### Search among crystals that contain indium for a prescribed minimum direct gap

Target: a minimum direct gap of 0.362 eV within 0.020 eV, among 13 crystals that contain indium. Each candidate was calculated individually with PBEsol+D3(BJ) using SIESTA 5.4.2. The structures used in these calculations had previously been relaxed with PBE+D3(BJ). The mean atomic mass of each candidate, known beforehand, is listed below.

| candidate | structure | mean atomic mass (u) |
|---|---|---|
| GaInSeS | Cm | 73.9 |
| In8Te2Se5S | Pm | 100.0 |
| GaIn3Se4 | P3m1 | 91.3 |
| In6TeSe4S | Cm | 97.0 |
| InSe | R3m | 96.9 |
| InTe | R3m | 121.2 |
| Ga3In3Se4S2 | Cm | 77.8 |
| In8Te2Se3S3 | Pm | 94.2 |
| GaInS2 | P-3m1 | 62.2 |
| Ga3In9TeSe6S5 | P31m | 83.5 |
| GaInSe2 | P-3m1 | 85.6 |
| In4Te2SeS | P3m1 | 103.2 |
| In8TeSe6S | R3m | 97.0 |

Among crystals that contain indium, a higher mean atomic mass has mostly gone with a smaller minimum direct gap in earlier results, and the selection was made accordingly. For InTe, the first candidate, the calculated minimum direct gap is 0.178 eV. This is below the target, so a crystal with a lower mean atomic mass was chosen next: In4Te2SeS, whose mean atomic mass is 103.2 u. It gives 0.183 eV. Since the value falls short of the target, GaIn3Se4 was taken next because of its lower mean atomic mass of 91.3 u. The result is 0.269 eV. A straight line through the last two points reaches the target at a mean atomic mass of about 78.4 u. Among the candidates not yet calculated, Ga3In3Se4S2 (77.8 u) is closest and yields 0.512 eV. From a straight line through the previous two results, the target corresponds to a mean atomic mass of about 86.1 u. GaInSe2, at 85.6 u, is nearest among those left. Its result is 0.368 eV. The result matches the target of 0.362 eV within the tolerance, so this is the crystal sought.